I looked for the share of Si replaced by Ge at which the volume per atom of Pd2Si (P-62m) comes to 14.29 Å³, within 0.07 Å³, using PBEsol in the unnamed plane-wave code. The available settings for runs are 0, 33.3, 66.7 and 100 %, and no others.

At 33.3 %, the first run gives 14.16 Å³.

This is below the target, and the direction is not yet known. A second run at 0 % gives 13.87 Å³.

Wrong direction. The next run is at 66.7 %, on the opposite side, and gives 14.49 Å³.

The search ends without a setting inside the tolerance. 33.3 % and 66.7 % are neighbours, and 14.29 Å³ falls between their results, yet both miss it. 33.3 % comes closest with 14.16 Å³. Interpolating linearly between the two gives about 46 % for 14.29 Å³.